### TiTa2C3 (C2/m): adjusting strain along [100] under uniaxial stress to reach a given volume per atom

This entry determines, by PBEsol calculations in VASP, the strain along [100] under uniaxial stress at which TiTa2C3 (C2/m) attains a volume per atom of 10.35 Å³ within 0.01 Å³. Calculations can be done at -4.5, -3, -1.5 and 0 % and at no other settings.

At 0 % the result is 10.64 Å³. Because stretching a crystal usually gives it more volume, a value that is too high tells me which side to search. I choose −1.5 % and obtain 10.55 Å³. From the last two runs, a straight line points to about −4.8 %. At −4.5 %, the nearest available setting, the result is 10.35 Å³. This is within the tolerance, so I stop here.

For reference, here are all the runs described so far, in the order they were made.

```
strain (%),volume per atom (Å³)
0,10.64
-1.5,10.55
-4.5,10.35
```